We search 14 crystals of space group Imm2 for one whose density of states near the Fermi level equals 0.384 states/eV per atom within 0.010 states/eV per atom. Each candidate in turn gets a calculation with LAK in VASP.

The table below lists the mean nearest-neighbour distance of every candidate, taken from earlier calculations.

| candidate | mean nearest-neighbour distance (Å) |
|---|---|
| TiTaNbN3 | 2.1495 |
| Al3WN2 | 1.9589 |
| Hf2Ta2NbC5 | 2.2608 |
| CoPtRuSi6 | 2.3322 |
| Hf2NbCN2 | 2.2423 |
| TiVWN3 | 2.0817 |
| WMo3N2 | 2.1356 |
| SrAl2In2 | 2.9132 |
| Ge3Sn3Pb4 | 2.8277 |
| Ta3WN2 | 2.1811 |
| TiTaVN3 | 2.1165 |
| Si2GeSnC2 | 2.0343 |
| TaNbAsP | 2.5775 |
| Ti2Ta2NbC5 | 2.2090 |

To choose among the candidates, the search uses what earlier results show for crystals of space group Imm2, namely that a larger mean nearest-neighbour distance mostly comes with a lower density of states near the Fermi level. Starting with Ge3Sn3Pb4, we find a density of states near the Fermi level of 0.185 states/eV per atom. This is too low, so the next candidate has a smaller mean nearest-neighbour distance: CoPtRuSi6, with 2.3322 Å. It gives 0.170 states/eV per atom. Against the rule of thumb, CoPtRuSi6 takes us further from the target. The mean nearest-neighbour distance does not decide the outcome alone. A smaller mean nearest-neighbour distance should raise the value, so we try Al3WN2 (1.9589 Å) and find 0.378 states/eV per atom. The crystal thus fulfils the condition, and the search ends after three runs.